Selecting from crystals of space group I-43d by mean nearest-neighbour distance

r2SCAN calculations in the unnamed code, one candidate at a time, are used to find which of 10 crystals of space group I-43d reaches a mean nearest-neighbour distance of 2.94 Å within 0.04 Å. The table gives the known mean atomic mass of every candidate.

```json
[
  {"candidate": "Zr3Ni3Sb4", "mean atomic mass (u)": 93.7},
  {"candidate": "La3Pd3As4", "mean atomic mass (u)": 103.6},
  {"candidate": "Zr3N4", "mean atomic mass (u)": 47.1},
  {"candidate": "La3Pt3Sb4", "mean atomic mass (u)": 148.9},
  {"candidate": "Ge3N4", "mean atomic mass (u)": 39.1},
  {"candidate": "Si3N4", "mean atomic mass (u)": 20.0},
  {"candidate": "La3Pt3Bi4", "mean atomic mass (u)": 183.8},
  {"candidate": "Sn3N4", "mean atomic mass (u)": 58.9},
  {"candidate": "La3Au3As4", "mean atomic mass (u)": 130.7},
  {"candidate": "La3Pt3As4", "mean atomic mass (u)": 130.2}
]
```

Earlier results for crystals of space group I-43d show that a higher mean atomic mass mostly goes with a larger mean nearest-neighbour distance, which guides the choice.

We start with La3Pt3Sb4, whose mean nearest-neighbour distance comes out as 2.88 Å. To raise the result, the next candidate has a higher mean atomic mass: La3Pt3Bi4 at 183.8 u, yielding 2.94 Å. This is the crystal sought, found after two runs.